Worked exercise: using PET-OMat-S in UPET 0.3.1, determine the biaxial strain in the (0001) plane for which the density of Ti2Sn (P6_3/mmc) equals 6.56 g/cm³ to within 0.01 g/cm³. It should be borne in mind that the computations are limited to -1, -0.5, 0, +0.5 and +1 %.

We begin at +1 % and obtain 6.34 g/cm³. As the current value is too low and stretching a crystal usually lowers its density, the search moves to +0.5 %. This gives 6.39 g/cm³. The straight line through the last pair of points crosses the target at about −1.20 %, so the next run is at −1 %, the nearest setting. It yields 6.56 g/cm³. This is within the tolerance, so the search stops here.

The runs described above are listed in the table below, in the order in which they were carried out.

| strain (%) | density (g/cm³) |
|---|---|
| 1 | 6.34 |
| 0.5 | 6.39 |
| −1 | 6.56 |